For GaCuSiO4 (Cc), we search for the biaxial strain in the (001) plane that brings the band gap to 1.83 eV, within 0.01 eV. Each run uses HSE06 in the unnamed code. Before these calculations, the crystal structures were relaxed with r2SCAN. The available runs use -1, -0.5, 0, +0.5 and +1 %, and nothing lies in between.

Starting at 0 %, we find 1.81 eV. The result lies below the target, and one run leaves the direction open. We therefore calculate at +1 % and find 1.86 eV. A linear estimate from the last two runs puts the target near +0.40 %. We run the nearest available setting, +0.5 %, and obtain 1.83 eV. The result falls within the tolerance, which completes the search.